### The minimum direct gap of InSe (R3m) as a function of biaxial strain in the (10-10) plane

The aim here is to find the biaxial strain in the (10-10) plane that gives InSe (R3m) a minimum direct gap of 1.598 eV, within 0.006 eV. I ran the calculations with TASK in GPAW 26.7.0. All structures come from an earlier relaxation with HSE06+D3, and I used them as they were. Runs can be done at -2.4, -1.2, 0, +1.2 and +2.4 % and at no other setting.

The search began at -1.2 %, with a result of 1.561 eV. The value is too low, and one run alone does not show the direction. A second run at 0 % gave 1.602 eV. Since this lies within the tolerance, no further runs were needed. The search took two runs in total.